At which thickness of a film with (11-20) faces does the mean nearest-neighbour distance of NbN (WC type) come to 2.099 Å, within 0.001 Å? Calculations with PBEsol in Quantum ESPRESSO are used to answer this. Only the settings 4.4, 5.9, 7.3 and 8.8 Å were available for the runs.

With the setting at 7.3 Å, the first result is 2.131 Å. A second run at 4.4 Å is needed, because the value is too high and one point alone does not show the direction. It gives 2.099 Å. That result lies close enough to 2.099 Å, so no further run is needed.